Problem: for MoSe2 (P6_3/mmc), which number of layers brings the electron affinity to 3.977 eV within 0.001 eV? Each trial is an r2SCAN+D3(BJ) calculation in VASP. The available settings are limited to 1, 2, 3 and 5 layers.

Run 1, at 5 layers, gives 4.114 eV. Since the first run sat at the end of the range and came out too high, the search can move in one direction only. Step: 3 layers, giving 4.058 eV. Right direction, but not far enough. Going on to 2 layers gives 3.979 eV. The last step pointed the right way but stopped short. At 1 layer, further on, the result is 3.977 eV. This is within the tolerance, and the search stops here, after four runs.